Out of 11 crystals that contain lead, we look for one with a volume per atom of 28.0 Å³, within 0.6 Å³, and compute the volume per atom one candidate at a time with SevenNet-0 in SevenNet 0.13.0.

The mean atomic mass is known for each crystal, and we list it below:

```
candidate      structure  mean atomic mass (u)
Sr4Zr2SnPbO12       P4/m                 52.54
SiGe4Pb3            P3m1                117.53
VPb2SbO6            Pmm2                 68.31
Si2Sn2Pb             R3m                100.16
CaV2PbO6          P4/mmm                 44.52
ZrTiPb2O6            R3m                 64.95
Ga2AuPb2            Aea2                150.16
HfTi2NbPb4O12       Amm2                 69.40
Ti3SnPb2O9         P-3m1                 54.71
ZrSnPb2O6           I4mm                 72.03
Si2Ge3Pb            Imm2                 80.21
```

For crystals that contain lead, earlier results tell us something useful: when the mean atomic mass is higher, the volume per atom is mostly larger too. So we let the mean atomic mass steer the search. We begin with ZrTiPb2O6 and get 14.0 Å³. Since we're below the target, we try SiGe4Pb3, with its higher mean atomic mass of 117.53 u. It gives 28.0 Å³. That matches what we want, so this crystal is our answer.